## Screening crystals of space group R3m that contain silicon for a target bulk modulus

Task: find which of 10 crystals of space group R3m that contain silicon has a bulk modulus of 54.27 GPa, within 6.00 GPa. Bulk modulus calculated one candidate at a time with PET-MAD-S 1.6 in UPET 0.3.1.

Known values of mean nearest-neighbour distance from previous calculations, per candidate:

\begin{tabular}{lr}
\hline
candidate & mean nearest-neighbour distance (Å) \\
\hline
SrCuAgSi & 2.6928 \\
VSiC2 & 1.9049 \\
Si6SnC & 2.1603 \\
HfMoSiC & 2.2891 \\
InSiP & 2.4200 \\
TiMoSiC & 2.2352 \\
ZnSiN2 & 1.7761 \\
Si6SnPb & 2.4532 \\
Si3GeSn2N8 & 1.9171 \\
SiGe3Sn & 2.4738 \\
\hline
\end{tabular}

Among crystals of space group R3m that contain silicon, those with a larger mean nearest-neighbour distance have mostly had a lower bulk modulus in earlier results, so the search uses mean nearest-neighbour distance as a guide.

Start with Si6SnC: 95.77 GPa. Above target. The next candidate, HfMoSiC, has a larger mean nearest-neighbour distance of 2.2891 Å and returns 193.61 GPa. HfMoSiC moved the result away from the target, against the rule of thumb. Mean nearest-neighbour distance does not decide alone. Search continues. Since the result lies above the target, a crystal with a larger mean nearest-neighbour distance is taken next: SrCuAgSi, at 2.6928 Å, which gives 57.60 GPa. Accepted as the crystal looked for. Total: three runs.